**Selection of a crystal with a given work function from films with (10-10) faces that contain tin**

It is to be determined which of 9 films with (10-10) faces that contain tin reaches a work function of 4.075 eV, with a tolerance of 0.020 eV. The calculations are run one candidate at a time in the unnamed plane-wave code, with r2SCAN. From earlier calculations, the following values of mean nearest-neighbour distance are available for the candidates:

```
candidate           crystal structure                    film  mean nearest-neighbour distance (Å)
CuAuSn2(10-10)                      –  7 Å, Sn at the surface                                2.627
CoCuSn2(10-10)                  P-3m1                   6.9 Å                                2.499
ZrHfSn(10-10)                   P-62m                  13.3 Å                                2.911
Si3Ge6SnPb2(10-10)               P31m                   6.2 Å                                2.442
La2Sn(10-10)                 P6_3/mmc                  19.7 Å                                3.157
InSn(10-10)                 NiAs type                  12.0 Å                                2.983
CuAuSnSb(10-10)                     –  7 Å, Sb at the surface                                2.612
AuSn(10-10)                 NiAs type                  15.0 Å                                2.812
Ti3Sn(10-10)                 P6_3/mmc                   5.1 Å                                2.746
```

The candidates were chosen with the help of a trend seen in earlier results for films with (10-10) faces that contain tin: where the mean nearest-neighbour distance is larger, the work function is mostly smaller.

First, CuAuSnSb(10-10) is tried, giving 5.042 eV. The value lies above the target, and a candidate with a larger mean nearest-neighbour distance is taken: InSn(10-10) (2.983 Å), which gives 4.076 eV. With this, the sought crystal is found, and no further candidates were calculated.